Finding the thickness of a film with (110) faces that gives CaC2 (I4/mmm) its wanted electron affinity

We ask at which thickness of a film with (110) faces the electron affinity of CaC2 (I4/mmm) reaches 3.41 eV, within 0.01 eV, and answer this with calculations using r2SCAN in GPAW. We restrict the runs to 8.1, 10.8, 13.5 and 16.2 Å, and no intermediate settings are computed.

Starting at 13.5 Å, we find 3.37 eV. This is too low, and a single run does not show which way to go, so a second run follows at 16.2 Å. It gives 3.40 eV. This is within the tolerance of the target value, so the search ends.